### CdSnO2 (P4/nmm): setting the volume per atom by pressure

For CdSnO2 (P4/nmm), the volume per atom depends on pressure. Which value gives 15.53 Å³, within 0.06 Å³? rev-vdW-DF2 calculations in VASP 6.6.1 decide. Each run must use one of the listed settings. These are 0, 1, 2 and 3 GPa.

The search begins at 0 GPa, with a result of 16.44 Å³. We know that pressure lowers the volume per atom. The current value is too high. This points to 2 GPa as the next setting. The result is 15.63 Å³. Still short of the target. Going further, to 3 GPa, gives 15.34 Å³. Between 2 GPa and 3 GPa lies the target, 15.53 Å³. These two settings are neighbours. Yet neither result is within the tolerance. The nearer one is 2 GPa, giving 15.63 Å³. Drawing a straight line between them, the target is reached at about 2.3 GPa.